# Which biaxial strain in its plane gives CrCoS2Br2 (single layer) the wanted mean nearest-neighbour distance

For CrCoS2Br2 (single layer), the biaxial strain in its plane is varied until the mean nearest-neighbour distance comes within 0.0008 Å of 2.3625 Å. All runs use PBE in GPAW. No setting other than -1, -0.5, 0, +0.5 and +1 % is open for a run.

The first calculation is done at -1 %. It gives 2.3517 Å. So far the result is too low. Since stretching a crystal usually moves its atoms apart, the search moves to 0 %. The value there is 2.3598 Å. The last two points, joined by a straight line, meet the target at about +0.33 %. The closest setting on offer is +0.5 %. There the value is 2.3640 Å. The target of 2.3625 Å is bracketed by 0 % and +0.5 %. These are adjacent settings. Neither result lies within the tolerance. +0.5 % gives the closest value, 2.3640 Å. On a straight line between the two, the target is reached at about +0.32 %.